This section determines the pressure at which Ta2NbRu4W (P4mm) has a mean nearest-neighbour distance of 2.6874 Å, to within 0.0010 Å, using PBEsol calculations in GPAW. Only a fixed set of settings could be run, namely 0, 2, 4 and 8 GPa.

At 0 GPa, the first calculation yielded 2.6902 Å. It is known that pressure usually brings the atoms closer together. Because the current value was too high, this pointed to 4 GPa as the next setting, and the run there gave 2.6807 Å. The last two runs, joined by a straight line, point to about 1.2 GPa. I therefore calculated at 2 GPa and obtained 2.6854 Å. This search found no suitable setting. For the neighbouring settings 0 GPa and 2 GPa, the results lie on either side of 2.6874 Å, each outside the tolerance. I take 2 GPa, at 2.6854 Å, as the closest, and linear interpolation suggests about 1.2 GPa.